Setting the strain normal to the plane of TiMo (Cmmm) by varying the biaxial strain in the (001) plane

We ask at which biaxial strain in the (001) plane the strain normal to the plane of TiMo (Cmmm) reaches -0.6 %, within 0.1 %. We answer this with AM05 calculations in SIESTA. Calculations are available only at -1, -0.5, +0.5 and +1 %.

We start at -1 %. This gives 1.2 %. The current result is too high. It is known that a crystal that is stretched in a plane usually gets thinner across it. This points to -0.5 %, which yields 0.6 %. Fitting a straight line to the last two points gives roughly +0.50 %. The nearest setting we can use is +0.5 %. It returns -0.6 %. This is within the tolerance, so no further run is needed.